How to search crystals of four elements for a target elastic constant C11

Among 13 crystals of four elements, we look for one whose elastic constant C11 comes to 107.14 GPa, allowing 20.00 GPa either way. We calculate the elastic constant C11 with r2SCAN in the unnamed plane-wave code, one crystal at a time.

For each candidate, the volume per atom is already known from earlier calculations. The table that follows lists them.

| candidate | structure | volume per atom (Å³) |
|---|---|---|
| KLaZr2O6 | Fm-3m | 14.17 |
| Zr2HfTaN4 | P-6m2 | 11.52 |
| MgZnHgTe3 | P3m1 | 32.57 |
| LaTaSi2O8 | I-4m2 | 11.80 |
| BaSrTi2O6 | Fm-3m | 12.35 |
| TiNiWMo | F-43m | 14.50 |
| LaSc2AlO6 | R3 | 11.99 |
| ScAl2InN4 | P4/mmm | 10.37 |
| TiNbAlMo | F-43m | 16.35 |
| TaNbRuW | F-43m | 16.12 |
| Cd3TeSeS | P3m1 | 29.65 |
| GaIn3As2P2 | R3m | 25.68 |
| BaSrMn2F12 | R-3m | 13.05 |

When we choose among the candidates, a pattern from earlier results helps. In crystals of four elements, those with a larger volume per atom mostly have a lower elastic constant C11.

1. Our first choice is TiNbAlMo, and the calculation gives 222.06 GPa.
2. To bring the value down, a crystal with a larger volume per atom is needed. GaIn3As2P2, with a volume per atom of 25.68 Å³, gives 117.74 GPa.

Because this result is within the tolerance, this crystal is the one we were looking for.